Here we look for a crystal with an effective hole mass of 1.671 mₑ, within 0.070 mₑ, among 14 crystals of three elements. One candidate at a time is calculated with LAK using VASP 6.6.1. As a preparation step, all crystal structures were relaxed with PBEsol. Earlier calculations give the band gap of each candidate, listed in the table below.

| candidate | structure | band gap (eV) |
|---|---|---|
| AlGaO3 | Cm | 4.273 |
| HfSnO4 | Pmmm | 2.997 |
| Al4Bi2O9 | Pbam | 3.308 |
| Cd6TeS5 | P3m1 | 0.324 |
| SrTiO3 | I4/m | 3.301 |
| Ge3SnO8 | Immm | 2.235 |
| HfTiSe4 | Pc | 0.626 |
| MgZn2S3 | Pmn2_1 | 3.542 |
| MnZn4Se5 | R3m | 1.437 |
| Zn3CdO4 | Cm | 0.963 |
| Y7GaN8 | P-6m2 | 1.635 |
| CdPbSe2 | P-4m2 | 1.228 |
| HfSiC2 | P6_3mc | 1.585 |
| Cs3I2Br | P4/mmm | 4.485 |

For crystals of three elements, earlier results show a common pattern: when the band gap is larger, the effective hole mass is mostly larger as well. Let's use that to pick candidates.

1. First on the list is SrTiO3, which gives an effective hole mass of 2.219 mₑ.
2. The value lies above the target. A crystal with a smaller band gap is therefore next: HfSnO4, whose band gap is 2.997 eV. It gives 1.690 mₑ.

That value is close enough to the target of 1.671 mₑ, and this crystal is the one the search was after. It took two runs.